Calculations with HSE06@PBE in GPAW were used to determine the biaxial strain in the (0001) plane for which AlBN2 (R3m) reaches a band gap of 4.289 eV, within 0.010 eV. All structures were relaxed with PBEsol before these calculations. The available runs are restricted to -2, -1, 0, +1 and +2 %, and intermediate settings were not computed.

The search began at +1 %, where the value is 4.513 eV. The value is above the target, but a single run gives no direction, so we tried +2 % next and obtained 4.542 eV.

The value moved away from the target, and the next run was therefore at -1 %, on the opposite side. It gives 4.390 eV. From a straight line through the two latest points, the target should lie at about -3.0 %. The closest setting, -2 %, gives 4.292 eV. At -2 % we obtain 4.292 eV, close enough to 4.289 eV, and the search is complete after four runs.